Aim: find the strain along [001] under uniaxial stress at which InAs (zinc blende) has a density of 5.208 g/cm³, within 0.005 g/cm³, using LAK in VASP. Calculations can be done at -2.4, -1.2, 0, +1.2 and +2.4 % and at no other settings.

First run at 0 %: 5.251 g/cm³. Stretching a crystal usually lowers its density. With the current value too high, the next setting is +1.2 %, which yields 5.228 g/cm³. From the last two runs, a straight line points to about +2.2 %. Running at the nearest setting, +2.4 %, gives 5.207 g/cm³. This is within tolerance of the target, so the search ends.